# Finding the strain along [010] under uniaxial stress that gives CrWN2 (Pmm2) a chosen volume per atom

The question was at which strain along [010] under uniaxial stress the volume per atom of CrWN2 (Pmm2) reached 9.06 Å³, within 0.01 Å³. We answered it with PBEsol calculations in VASP. Runs were possible only at -2, -1, 0, +1 and +2 %.

A first run at -1 % came out at 9.00 Å³. The current value was too low. The next step followed from the fact that stretching a crystal usually gives it more volume. We chose +1 %. It gave 9.11 Å³.

From the last two runs, a straight line gave about +0.1 %. We took 0 %, the closest available. It gave 9.06 Å³. With 9.06 Å³ at 0 %, the target was met. In total we made three runs.